**Screening of crystals of space group R-3m for a target density**

Among 16 crystals of space group R-3m, one with a density of 3.4 g/cm³, within 0.5 g/cm³, is to be found. Candidates are calculated one at a time with PBE in the unnamed plane-wave code. Known in advance for all candidates is the mean atomic mass, given in the following table.

```
candidate  mean atomic mass (u)
Ge2P                       58.7
LiMg6Mo                    31.1
NaAg2I3                   103.2
Re2B3                      81.0
Pb3O2                     130.7
W2Se                      148.9
CaC6                       16.0
HfWSi3                     89.3
Mg5Se2                     39.9
Cl                         35.5
Mg2NCl                     24.5
Ta2SbN                    124.4
Zr3Si2                     66.0
Al2Cd3P4                   57.2
CsTa                      156.9
Li3Ta2O                    66.5
```

Previous results for crystals of space group R-3m indicate that a higher mean atomic mass mostly comes with a higher density. Candidates were chosen with this in mind.

LiMg6Mo is calculated first. Its density comes out as 2.1 g/cm³. The value lies below the target. A higher mean atomic mass is therefore sought, and Mg5Se2, at 39.9 u, gives 2.8 g/cm³. Linear estimate: a mean atomic mass of about 47.4 u. Nearest remaining candidate: Al2Cd3P4, at 57.2 u. Result: 3.7 g/cm³. This crystal is the one sought, and the search ends.